Using HSE06 in VASP, we vary the strain along [001] under uniaxial stress for TeO2 (P4_12_12) until its volume per atom comes to 14.95 Å³, within 0.02 Å³. The set of possible settings is limited to -2, -1, 0, +1 and +2 %.

We start at 0 % and obtain 15.12 Å³. The value so far is too high. Since stretching a crystal usually gives it more volume, the next run uses -1 %, which gives 15.05 Å³. From the last two runs, a linear estimate places the target at about -2.4 %. At -2 %, the nearest available setting, we obtain 14.95 Å³. That is close enough to the target of 14.95 Å³, and the search stops.

Here is the full list of runs, kept in the order in which they were made.

| strain (%) | volume per atom (Å³) |
|---|---|
| 0 | 15.12 |
| -1 | 15.05 |
| -2 | 14.95 |